At which biaxial strain in the (001) plane does Al3In2As4P (Imm2) reach a volume per atom of 24.95 Å³, within 0.03 Å³? We settle this with PBEsol calculations done in VASP 6.6.1. The setup allows runs at 0, +1, +2 and +3 % only, and nothing in between.

A first run at +1 % yields 24.55 Å³. Our current value was too low. Physics helps here: stretching a crystal usually gives it more volume. That fixes the side of the next setting, +3 %, and the run there gave 24.95 Å³. That meets the target of 24.95 Å³ within the tolerance, which ends the search after two runs.